Biaxial strain in the (001) plane required for a target strain normal to the plane in BAsO4 (I-4)

The biaxial strain in the (001) plane at which the strain normal to the plane of BAsO4 (I-4) reaches 1.45 %, within 0.30 %, is sought by calculations with PBEsol in GPAW. Calculations can be carried out at -3, -1.5, +1.5 and +3 % and at no other settings.

At +1.5 %, a value of -1.25 % is obtained in the first run. The value obtained so far is too low. Since a crystal that is stretched in a plane usually gets thinner across it, -3 % was run next, and 2.56 % was obtained. By linear estimate, the target should be reached at about -1.7 %. The next run is therefore made at -1.5 %, which gives 1.27 %. The tolerance is met, and the search is concluded after three runs.